At what pressure does the lattice parameter a of Hf2Ti3O10 (R-3m) come to 3.4278 Å, within 0.0030 Å? To answer this, we ran calculations with r2SCAN+rVV10 in VASP 6.6.1 at a sequence of settings. Only the settings 0, 5, 10 and 15 GPa were available for runs, and no values between them have been computed.

The search opened with a run at 0 GPa, which gave 3.4819 Å.

Since pressure usually shortens the lattice parameters, and the value found so far was too high, the search shifted to 5 GPa, where the result was 3.4621 Å.

A linear estimate from the latest two points places the target at roughly 13.7 GPa, and the run at the nearest setting, 15 GPa, returned 3.4268 Å.

That is close enough to the target of 3.4278 Å, and no further runs were needed.